We look for a crystal among 10 crystals of space group I-4m2 with a mean nearest-neighbour distance of 1.754 Å, to within 0.040 Å. Each run covers one candidate, with TPSS in VASP. The mean atomic mass of each candidate is already known:

\begin{tabular}{lr}
\hline
candidate & mean atomic mass (u) \\
\hline
Cd4HgS5 & 81.1 \\
NbSi2BiO8 & 40.5 \\
MnSe & 67.0 \\
CsNaPdI2Br4 & 92.9 \\
In3SbAs2 & 102.7 \\
Al2InAs3 & 65.6 \\
Si2BiSbO8 & 42.9 \\
AlGa2SbAs2 & 73.0 \\
Al2InP3 & 43.6 \\
Al2InSb3 & 89.0 \\
\hline
\end{tabular}

Earlier results for crystals of space group I-4m2 show that those with a higher mean atomic mass mostly have a larger mean nearest-neighbour distance. This guides the choice.

The first calculation, for Cd4HgS5, gives 2.574 Å. This is too high, so next is a crystal with a lower mean atomic mass: NbSi2BiO8, with 40.5 u. It gives 1.745 Å. This is the crystal that was looked for, and the search ends.